**Search of crystals that contain gallium for a given effective hole mass**

Search across 10 crystals that contain gallium. Target effective hole mass: 0.320 mₑ ± 0.020 mₑ. Each candidate is run with LAK in VASP 6.6.1. The crystal structures used here had been relaxed with r2SCAN. Band gap of the candidates, from earlier calculations:

| candidate | structure | band gap (eV) |
|---|---|---|
| GaInSb2 | Pmn2_1 | 0.3 |
| AlGaB2N4 | R3m | 3.7 |
| AlGaIn2P4 | R3m | 1.7 |
| GaAlAs2 | Cm | 1.8 |
| Ga2CdO4 | spinel | 2.5 |
| Al7GaP8 | Pm | 2.5 |
| AlGaIn4N6 | Cm | 1.1 |
| Y5GaN6 | Amm2 | 1.3 |
| AlGa2BAs4 | Cm | 1.0 |
| AlGaInP3 | P3m1 | 2.0 |

For crystals that contain gallium, a larger band gap has mostly gone with a larger effective hole mass in earlier results. That trend steers the selection.

1. First candidate: GaInSb2. Effective hole mass: 0.055 mₑ.
2. This lies below the target. A crystal with a larger band gap is tried next: AlGa2BAs4, at 1.0 eV. The result is 0.198 mₑ.
3. Line through the last two results: band gap ≈ 1.6 eV. Nearest candidate left is AlGaIn2P4 at 1.7 eV. It gives 0.307 mₑ.

The result is close enough to 0.320 mₑ, so this crystal is the one. Search finished.